Using UPET with PET-OMAD-S, we change the share of La replaced by Y for LaSe (rock salt) until its volume per atom lies within 0.200 Å³ of 26.185 Å³. Runs can be done only at 0, 25, 50, 75 and 100 %.

A first calculation at 50 % yields 25.185 Å³. Too low. With a single point the direction is unknown, so we try 25 %, which gives 26.265 Å³. That meets the target 26.185 Å³ within the tolerance. Search complete after two runs. Exactly 26.185 Å³ would require about 26.9 %, by interpolation between the runs.